The aim is to find the biaxial strain in the (0001) plane at which the density of ZrHf2CN (R3m) reaches 11.09 g/cm³, to within 0.01 g/cm³. This is determined from calculations with PBEsol in CP2K. The settings open to calculation are limited to -1.5, -1, -0.5 and 0 %.

The search begins at 0 %, which gives 10.93 g/cm³. At this stage the result is too low. It is known that stretching a crystal usually lowers its density, so the search moved to -0.5 %, which gave 11.01 g/cm³. A linear estimate from the last two runs puts the target at roughly -1.00 %. The closest setting available is -1 %, and it gives 11.09 g/cm³. This lies within the tolerance, so the search ends here.